Question: at which biaxial strain in the (111) plane does the strain normal to the plane of GaIn3P4 (P-43m) reach -0.62 %, within 0.10 %? The answer is obtained from PBE calculations in VASP. Calculations are available only at -2.4, -1.2, +1.2 and +2.4 %.

An initial calculation at -2.4 % gives 1.32 %. The result is too high. The next setting, +1.2 %, was taken on the side indicated by the fact that a crystal that is stretched in a plane usually gets thinner across it. It gave -0.62 %. This is within the tolerance of the target, and the search ends.